# Which of the crystals with the cubic perovskite structure has the wanted effective electron mass

The search covers 11 crystals with the cubic perovskite structure, looking for an effective electron mass of 0.16 mₑ give or take 0.02 mₑ. Each candidate is calculated in turn, with PBE in FLEUR MaX-R8.1. Before these calculations, each structure was relaxed using r2SCAN. Earlier calculations give the band gap of each candidate, as listed below.

```
candidate  band gap (eV)
BaZrO3              3.21
CsPbCl3             2.09
SrTiO3              1.87
HfPbO3              2.47
CsCdBr3             0.78
CsCdF3              3.37
CaTiO3              1.92
AlBiO3              1.63
CaHfO3              3.73
CaZrO3              3.34
CsPbI3              1.42
```

Earlier results for crystals with the cubic perovskite structure show that those with a larger band gap mostly have a larger effective electron mass. This guides the choice here, though the rule is drawn from crystals with the cubic perovskite structure only.

The first candidate is CsCdF3, with an effective electron mass of 0.41 mₑ.

That is too high, so next comes a crystal with a smaller band gap: SrTiO3, at 1.87 eV. It gives 0.57 mₑ.

SrTiO3 does not follow the guide: its result is further off. Band gap alone does not decide the matter, and the search continues. Since the value is too high, CsCdBr3 is chosen for its smaller band gap of 0.78 eV. Its result is 0.15 mₑ.

This is the crystal that was looked for, so the search ends here.